# Candidates among crystals that contain zirconium with a prescribed formation energy

A crystal with a formation energy of -1.642 eV/atom, to within 0.100 eV/atom, is to be found among 12 crystals that contain zirconium. Each candidate is calculated in turn with PBEsol in VASP 6.6.1.

Values of the mean nearest-neighbour distance from earlier calculations are given below for all candidates.

```
candidate          mean nearest-neighbour distance (Å)
LiScZr2O6 (C2/m)                                 2.006
BaZrNi2Sb2 (R3m)                                 2.625
Zr2HfNiSi4 (Pm)                                  2.479
ZrHf2TiSi4 (Pmmm)                                2.690
ZrTiN2 (R-3m)                                    2.171
Zr3VN4 (Pm-3m)                                   2.238
ThZr2O6 (P-31m)                                  2.123
ZrTaNb2W2 (Pmma)                                 2.808
Zr2HfNb2N5 (R3m)                                 2.221
ZrTiN2 (C2/m)                                    2.166
Mg2ZrSnO6 (I4/m)                                 2.080
ZrSi6Ge2C5 (R3m)                                 2.050
```

A trend known from earlier results for crystals that contain zirconium was used: a larger mean nearest-neighbour distance mostly goes with a higher formation energy. The calculation for the first candidate, LiScZr2O6, yields -3.163 eV/atom. A crystal with a larger mean nearest-neighbour distance is required, as the last value is too low. Zr3VN4, whose mean nearest-neighbour distance is 2.238 Å, yields -1.693 eV/atom. The target of -1.642 eV/atom is matched within the tolerance by this crystal, and the search was closed after two runs.